Using PBE+D3(BJ) in the unnamed code, I vary the biaxial strain in the (100) plane until the density of VSnS4 (P2/m) is 4.171 g/cm³ to within 0.006 g/cm³. My runs have to be done at one of -1.5, -0.75, 0, +0.75 and +1.5 %.

First setting tried: -1.5 %. Result: 4.295 g/cm³. Result is too high. From physics, stretching a crystal usually lowers its density. Next I ran -0.75 %, and it gave 4.265 g/cm³. A straight line through the last two runs reaches the target at about +1.60 %. The nearest setting available is +1.5 %, which gives 4.168 g/cm³. That matches 4.171 g/cm³ within tolerance. Done.